Finding a crystal with a wanted maximum zone-centre phonon frequency without LO shift among crystals that contain bismuth

The question here is which of 13 crystals that contain bismuth has a maximum zone-centre phonon frequency without LO shift of 620.2 cm⁻¹, within 20.0 cm⁻¹. The maximum zone-centre phonon frequency without LO shift is calculated one candidate at a time with PBEsol in the unnamed code. For each candidate, the volume per atom has been calculated before, and the values are given in the table below.

| candidate | volume per atom (Å³) |
|---|---|
| In3BBiAs3 (Amm2) | 23.4 |
| AlGa3Bi2As2 (Cm) | 26.9 |
| NaZr2BiO6 (R3) | 13.5 |
| LaIn2BiO6 (R32) | 13.9 |
| Pt2Bi3Sb (R-3) | 24.6 |
| LaAl2BiO6 (I-42m) | 10.7 |
| CaZnBiF (P4/nmm) | 20.4 |
| LiBiO3 (R-3c) | 11.9 |
| InBiF4 (Cmmm) | 21.2 |
| BaBiIO2 (Cmcm) | 24.5 |
| BaAl2Pb3Bi2O12 (I4mm) | 13.3 |
| InNi2Bi (P4mm) | 17.3 |
| AlGaBiP (P3m1) | 25.4 |

Earlier results for crystals that contain bismuth show that those with a larger volume per atom mostly have a lower value of the maximum zone-centre phonon frequency without LO shift. This was used to guide the choice of candidates.

Starting with BaAl2Pb3Bi2O12, the maximum zone-centre phonon frequency without LO shift comes out as 738.4 cm⁻¹.

This is too high, so the next candidate has a larger volume per atom: InNi2Bi, with 17.3 Å³. It gives 211.7 cm⁻¹.

A linear estimate points to a volume per atom of about 14.2 Å³. Among the remaining crystals, LaIn2BiO6 is closest (13.9 Å³). For it, 621.6 cm⁻¹ is found.

Since this lies within the tolerance, this crystal is the one being searched for.